The aim is to find the pressure for which Si4Ge5Pb2C (P3m1) has a volume per atom of 19.9 Å³, to within 0.1 Å³. Calculations with LDA, carried out in CP2K, serve this purpose. The set of permitted settings comprises 0, 1.5, 3 and 4.5 GPa and nothing beyond these.

An initial calculation at 0 GPa yields 20.5 Å³. The result so far is too high. The relation that pressure lowers the volume per atom determines the side on which the search continues, and the calculation at 3 GPa yields 19.5 Å³. A straight line fitted to the last two values meets the target at approximately 1.8 GPa. The run at 1.5 GPa, the setting closest to this estimate, returns 20.0 Å³. This agrees with the target within the tolerance, so no further calculation is required.